Target: a bulk modulus of 70 GPa, within 7 GPa. Candidates: 10 crystals that contain aluminium. Method: SevenNet-l3i5+D3(BJ) in SevenNet, one candidate per run. Earlier calculations give the formation energy of each candidate:

| candidate | formation energy (eV/atom) |
|---|---|
| AlNO4 (P3_221) | -1.0537 |
| ScAl2InO6 (P-3m1) | -2.8494 |
| Al2Cd2Se5 (P-3m1) | -0.6494 |
| Sc4AlN5 (I4/mmm) | -1.9036 |
| Al3In3Se4S2 (Cm) | -0.5993 |
| ScAlGa2S6 (R3) | -1.1066 |
| Al4Se3S (P3m1) | -0.7172 |
| Y3AlO6 (R3) | -3.3964 |
| Y3AlGa2N6 (Cm) | -1.1172 |
| Al3InSbAs3 (Cm) | -0.2661 |

The search is guided by earlier results for crystals that contain aluminium, in which a higher formation energy mostly came with a lower bulk modulus. The first candidate is Al4Se3S. Its bulk modulus comes out as 31 GPa. This is too low, so the next candidate has a lower formation energy: Y3AlGa2N6, with -1.1172 eV/atom. It gives 133 GPa. Fitting a straight line to the last two points places the target near a formation energy of -0.8701 eV/atom. AlNO4, with -1.0537 eV/atom, is nearest among those left and yields 74 GPa. This crystal is the one sought, and the search stops after three runs.